Using PBE in GPAW, the electron affinity was calculated for one candidate at a time, to find which of 13 films that contain silver reaches 2.533 eV, within 0.070 eV. The crystal structures were relaxed beforehand with PBEsol, a different method from the one used for the values here. The band gap of each candidate is known from earlier calculations and listed below.

```
candidate          crystal structure                     film  band gap (eV)
InAgTeS(11-20)                   R3m                    4.0 Å          2.562
LiAg2BrCl2(11-20)               P3m1                    5.8 Å          2.131
GaAgSe2(110)                   I-42d                    6.3 Å          1.416
Li2AgCl3(010)                   Immm                    7.9 Å          3.000
ScAgS2(11-20)                    R3m                    5.5 Å          1.506
AgCl(110)                  rock salt                    9.6 Å          0.876
AgAsO2(001)                       C2                   18.9 Å          2.275
LiAgCl2(11-20)                  R-3m                    5.6 Å          2.254
Li3Ag2I5(001)                      –  15 Å, Ag at the surface          1.034
Ag2Se(100)                      Cmcm                    9.2 Å          1.365
AgBiS2(11-20)                   R-3m                    6.2 Å          0.711
NaAgCl2(110)                  P4/mmm                   11.0 Å          1.486
BaAg2S2(11-20)                 P-3m1                    4.3 Å          1.355
```

Earlier data on films that contain silver point the way here. Those with a larger band gap mostly show a smaller electron affinity.

Starting with Ag2Se(100), the calculated electron affinity is 4.092 eV. The result lies above the target. We therefore moved to a larger band gap and tried Li2AgCl3(010) (3.000 eV), which gives 2.539 eV. That matches the target of 2.533 eV, and the search ends with this crystal.